We want to find the isotropic strain at which OsO2 (CdI2 type) has a volume per atom of 10.2 Å³, to within 0.1 Å³, using PBE+D3(BJ) calculations in the unnamed plane-wave code. Calculations are available only at the following settings: -3.39, -0.62, 0 and +3.83 %.

Starting at 0 %, the result is 11.3 Å³. With the result too high, we can rely on a simple physical fact: a stretched lattice has more volume per atom. The setting that this suggests next is -3.39 %, and it gives 10.2 Å³. With that, the target is met within the tolerance, and the search ends.